Which of 12 crystals of space group P-42_1c reaches a band gap of 1.463 eV, within 0.100 eV? To answer this, I computed the band gap of one candidate at a time with PBEsol in VASP.

From earlier calculations, I compiled the mean nearest-neighbour distance of all candidates, as listed below.

| candidate | mean nearest-neighbour distance (Å) |
|---|---|
| Sc2O3 | 1.9958 |
| Y2O3 | 2.1543 |
| In2O3 | 2.0775 |
| Na3PS4 | 2.3468 |
| Bi2O3 | 2.1359 |
| TlPO3 | 1.7735 |
| Na3AsS4 | 2.4373 |
| Na3AsSe4 | 2.5825 |
| Pd4S | 2.3370 |
| Pd4Se | 2.4543 |
| In4S | 2.8647 |
| Na3PSe4 | 2.4984 |

For crystals of space group P-42_1c, previous results indicate that the band gap is mostly smaller when the mean nearest-neighbour distance is larger. This guided my selection.

The first candidate was TlPO3, for which I obtained a band gap of 3.323 eV. Since the result is above the target, the next candidate was Y2O3, with a larger mean nearest-neighbour distance of 2.1543 Å. This gave 3.401 eV. The calculation for Y2O3 departs from the rule of thumb, moving away from the target. Other factors besides the mean nearest-neighbour distance evidently play a role. I proceeded with the search. With the result too high, I selected Na3AsSe4, which has a larger mean nearest-neighbour distance of 2.5825 Å. It yielded 0.376 eV. A straight line through the last two results puts the target at a mean nearest-neighbour distance of about 2.4286 Å. Of the remaining candidates, Na3AsS4 comes closest, at 2.4373 Å, and it gave 1.405 eV. This crystal is therefore the one I was looking for.